This search covers 10 crystals with the zinc-blende structure. The goal is a density of 5.71 g/cm³ within 0.06 g/cm³, and we calculate candidates one at a time using PBEsol0 in VASP. We already have the mean atomic mass for all candidates, as listed below.

```
candidate,mean atomic mass (u)
CdSe,95.69
ZnS,48.72
GaP,50.35
GaAs,72.32
BAs,42.87
ZnSe,72.18
HgS,116.33
GaSb,95.74
BeTe,68.31
SiC,20.05
```

Among crystals with the zinc-blende structure, a higher mean atomic mass has mostly gone with a higher density in earlier results. We use that to guide the choice. We start with HgS, which gives a density of 7.68 g/cm³. Being too high, this points towards a lower mean atomic mass. The candidate BeTe, with a mean atomic mass of 68.31 u, gives 5.16 g/cm³. A linear estimate based on the last two results gives a mean atomic mass of roughly 78.79 u. Among those left, GaAs is closest at 72.32 u. Its result is 5.40 g/cm³. That is too low, so a crystal with a higher mean atomic mass is next: CdSe, whose mean atomic mass is 95.69 u. It gives 5.67 g/cm³. That matches the target of 5.71 g/cm³, and the search ends after four runs.